Which strain along [010] under uniaxial stress puts the mean nearest-neighbour distance of GaIn3Sb4 (Amm2) at 2.753 Å, allowing 0.001 Å either way? Runs with PBEsol in VASP provide the answer. The calculations could be run only at 0, +1.2, +2.4 and +3.6 %.

We start at 0 %. The result is 2.740 Å. The value stands too low at this point. Because stretching a crystal usually moves its atoms apart, the right move is clear. The search goes to +1.2 %. There it finds 2.747 Å. Following a straight line through the last two points leads to about +2.2 %. The nearest setting on offer is +2.4 %, and it yields 2.753 Å. The value falls within the tolerance. With three runs, the search is complete.